For VPtSe3S (P3m1), the task is to find the biaxial strain in the (0001) plane at which the maximum atomic spin moment comes to 1.23 μB, give or take 0.01 μB. The runs were done with LDA in SIESTA 5.4.2. The crystal structures themselves had been relaxed beforehand with a different method, PBE+D3(BJ). Since the calculations can only be done at -1.6, -0.8, 0, +0.8 and +1.6 %, the question really comes down to which of these settings gets closest.

Starting at 0 %, the value is 1.28 μB. This is above the target. With only one point it is not clear in which direction to move, so I tried +0.8 % next, which gives 1.31 μB.

Drawing a straight line through the last two results puts the target at roughly -1.33 %. The closest setting I could use is -1.6 %, and it gives 1.15 μB. Since the target falls between the values at -1.6 % and 0 %, I tried -0.8 %, which lies in between. That gives 1.23 μB. That is within the tolerance, so the search stops here.